Which strain along [001] under uniaxial stress gives TiSiGeO6 (P2) a volume per atom of 16.79 Å³, within 0.01 Å³? We address this with MACE-MPA-0 calculations in MACE. Calculations are available only at -3.6, -2.4, -1.2 and 0 %.

At 0 %, the first calculation yields 16.97 Å³. The result to date is too high. The next step follows from the fact that stretching a crystal usually gives it more volume. Setting -2.4 % gives 16.86 Å³.

We draw a straight line through the last two results. It reaches the target at about -3.9 %. At -3.6 %, the nearest option, we obtain 16.79 Å³. This agrees with the target within the tolerance, and the search ends.